Among 9 crystals with the rutile structure that contain oxygen, I search for an elastic constant C44 of 99 GPa within 2 GPa, using PET-OMAD-S in UPET for one candidate after another. Earlier calculations provide the mean nearest-neighbour distance for each candidate, as follows.

```
candidate  mean nearest-neighbour distance (Å)
HfO2                                    2.0769
RhO2                                    1.9397
K2O                                     2.6362
OsO2                                    1.9442
IrO2                                    1.9526
SiO2                                    1.7665
WO2                                     1.9666
SnO2                                    2.0667
RuO2                                    1.9396
```

For crystals with the rutile structure that contain oxygen, a larger mean nearest-neighbour distance has mostly gone with a lower elastic constant C44 in earlier results, and this guided my choice.

Starting with SiO2, I obtain an elastic constant C44 of 236 GPa.

That is too high, so I take a crystal with a larger mean nearest-neighbour distance next: HfO2, with 2.0769 Å. It gives 100 GPa.

It matches the target of 99 GPa, so the search ends with this crystal.